# Search of crystals that contain indium by maximum zone-centre phonon frequency without LO shift

The candidates are 13 crystals that contain indium. The goal is a maximum zone-centre phonon frequency without LO shift of 607 cm⁻¹, within 10 cm⁻¹. We calculate the maximum zone-centre phonon frequency without LO shift of one candidate after another, with PBEsol in VASP.

Earlier calculations provide the mean nearest-neighbour distance. The table shows it for each candidate.

```
candidate          mean nearest-neighbour distance (Å)
InPd5 (P-62m)                                     2.76
GaInP2 (R-3m)                                     2.60
Al2Ga3InP6 (R3)                                   2.37
In3Au (Pmm2)                                      3.12
LiIn2AgSe4 (I-4)                                  2.56
Li2InPTe (P4/mmm)                                 2.59
In2S3 (Cc)                                        2.46
AlIn3P4 (P-4m2)                                   2.48
MgTiIn2S6 (R3)                                    2.46
Y3Mg2In (P-3m1)                                   3.18
YInO3 (R32)                                       2.18
ScAlInN3 (Imm2)                                   2.12
Al2In3As4N (R3m)                                  2.41
```

The rule for crystals that contain indium is simple. A larger mean nearest-neighbour distance mostly comes with a lower maximum zone-centre phonon frequency without LO shift. So mean nearest-neighbour distance guides the search.

1. First candidate: In3Au. Result: 131 cm⁻¹.
2. This is too low, so we need a smaller mean nearest-neighbour distance. ScAlInN3 has 2.12 Å. Its result is 600 cm⁻¹.

This is the crystal we were looking for.